## Target longitudinal speed of sound among crystals with the wurtzite structure

This page records a search among 13 crystals with the wurtzite structure for a longitudinal speed of sound of 10.94 km/s, with a tolerance of 0.20 km/s. Each candidate is calculated in turn with r2SCAN in the unnamed plane-wave code. The following table lists the candidates together with their mean atomic mass, known beforehand.

```
candidate  mean atomic mass (u)
HgSe                      139.8
InAs                       94.9
InN                        64.4
NbN                        53.5
TaN                        97.5
MgS                        28.2
CdS                        72.2
GeC                        42.3
AlP                        29.0
AlN                        20.5
ZnS                        48.7
InSb                      118.3
CdO                        64.2
```

Earlier results for crystals with the wurtzite structure show that those with a higher mean atomic mass mostly have a lower longitudinal speed of sound, which guides the choice.

The search begins with CdS, giving 4.19 km/s. The value falls short of the target, which points to a lower mean atomic mass. The next candidate is AlN, with 20.5 u, giving 10.88 km/s. The result meets the target of 10.94 km/s, so this is the crystal we wanted.